Among 9 films with (11-20) faces, we look for one with an ionisation energy of 5.14 eV, within 0.04 eV. The ionisation energy is calculated with revPBE+D3(BJ) using CP2K, for one candidate after another. Before these calculations, the structures had been relaxed with another method, PBE.

We begin with what is already known. Earlier calculations provide the band gap for every candidate, and these values are collected here.

```
candidate	crystal structure	film	band gap (eV)
InAlN2(11-20)	P3m1	10.0 Å	1.06
GaInCu2O4(11-20)	P-3m1	8.0 Å	0.18
Al2AsP(11-20)	R3m	4.0 Å	2.19
GaInAsN(11-20)	P3m1	5.6 Å	0.27
Al2GaIn2P5(11-20)	R3m	6.0 Å	0.72
LaGaO3(11-20)	R-3c	8.4 Å	2.62
Ga2SbAs(11-20)	P3m1	4.2 Å	1.61
CsRbI2(11-20)	–	11 Å, Rb at the surface	3.58
Cs2RbNaI4(11-20)	–	11 Å, Na at the surface	3.55
```

Since earlier results for films with (11-20) faces show that a larger band gap mostly goes with a higher ionisation energy, we can use the band gap to guide the choice.

1. We begin with GaInAsN(11-20). Its ionisation energy comes out as 4.69 eV.
2. Below the target: a larger band gap is needed, and Ga2SbAs(11-20), at 1.61 eV, gives 5.10 eV.

Since the result lies within the tolerance of the target, this is the crystal we were searching for.